## Finding the share of Nb replaced by Ta that gives NbVN2 (P3m1) a chosen lattice parameter a

For NbVN2 (P3m1), we look for the share of Nb replaced by Ta at which the lattice parameter a equals 3.1209 Å within 0.0010 Å. Each run uses PET-MAD-S 1.6 in UPET. We can run the calculation only at 0, 33.3, 66.7 and 100 %.

We begin at 33.3 % and obtain 3.1289 Å.

The result lies above the target. Since a single run does not show the direction, we try 66.7 % next and obtain 3.1209 Å.

This lies within the tolerance, and the search ends after two runs.